### Finding a crystal with a chosen density among crystals of two elements

Which of 11 crystals of two elements has a density of 8.96 g/cm³, within 0.40 g/cm³? The density is calculated with PBE in the unnamed plane-wave code, one candidate at a time. For all candidates the mean atomic mass is known in advance, as listed here.

```
candidate	structure	mean atomic mass (u)
WC	P4/mmm	97.9
LaO4	P-4m2	40.6
Ni2Cu3	P6_3/mmc	61.6
B2Bi3	R-3m	129.7
InSe2	rutile	90.9
AlSi2	I4/mmm	27.7
Cu2Cl	cubic Laves	54.2
Hf7S	P-6m2	160.2
BaB	I4mm	74.1
BaOs	CsCl type	163.8
Cd2H	cubic Laves	75.3
```

The choice is guided by earlier results for crystals of two elements: in these, a higher mean atomic mass mostly accompanies a higher density.

For the first candidate, B2Bi3, the density is found to be 9.69 g/cm³.

As the value is above the target, WC is tried next, having a lower mean atomic mass (97.9 u). It yields 12.43 g/cm³.

The result for WC does not follow the rule of thumb and lies further from the target. Factors other than the mean atomic mass must matter, so the search is continued. Since the result is too high, Ni2Cu3 is chosen next for its lower mean atomic mass of 61.6 u. The result is 8.93 g/cm³.

The crystal therefore meets the requirement, and the search stops after three runs.